Which of 10 crystals of three elements has a mean nearest-neighbour distance of 2.3353 Å, within 0.0700 Å? We calculate the mean nearest-neighbour distance for one candidate at a time, with r2SCAN+D4+SOC in the unnamed code.

Each candidate comes with a known mean atomic mass, listed below.

| candidate | mean atomic mass (u) |
|---|---|
| Zn2AsBr (R3m) | 71 |
| BiAsTe3 (C2/m) | 133 |
| Zn2BiBr (R3m) | 105 |
| Zn2PBr (P3m1) | 60 |
| CdH6C2 (P2_1/c) | 16 |
| LuHO2 (Pmn2_1) | 52 |
| Zn2PCl (P3m1) | 49 |
| AsPTe3 (C2/m) | 98 |
| H9C14I (Pnma) | 13 |
| Sb2TeSe2 (R3m) | 106 |

For crystals of three elements, earlier results link the two properties: when the mean atomic mass is higher, the mean nearest-neighbour distance is mostly larger. We choose candidates with this in mind.

We start with CdH6C2. The result is 1.2067 Å. The value falls short. We choose Zn2AsBr, whose mean atomic mass of 71 u is higher. The calculation yields 2.4244 Å. A straight line through the last two results puts the target at a mean atomic mass of about 67 u. Zn2PBr comes nearest among those left, with 60 u. It gives 2.3540 Å. This is the crystal we are looking for, so the search ends.